### Crystals of space group P3m1 screened by mean nearest-neighbour distance

Which of 11 crystals of space group P3m1 has a mean nearest-neighbour distance of 2.428 Å, within 0.008 Å? Candidates are calculated one by one with PET-OMat-S+D3(BJ) in UPET.

Known in advance, the mean atomic mass of each candidate is listed below:

```
candidate  mean atomic mass (u)
In8Se5S3                     88
Mg3HgSeS3                    56
Ga2TeSe                      87
HgPbS2                      118
Be3CdS4                      33
CdHgSeS                     106
ZnHgTeSe                    118
GaInSbP                      84
BiTeI                       154
WMoSeS3                      76
W3MoSe6S2                    99
```

Earlier results for crystals of space group P3m1 show that a higher mean atomic mass mostly goes with a larger mean nearest-neighbour distance. This guides the choice.

First up: Be3CdS4. Result: 2.125 Å.

Too low. A crystal with a higher mean atomic mass comes next: WMoSeS3, at 76 u. It gives 2.424 Å.

Done in two runs: this crystal is the one that was looked for.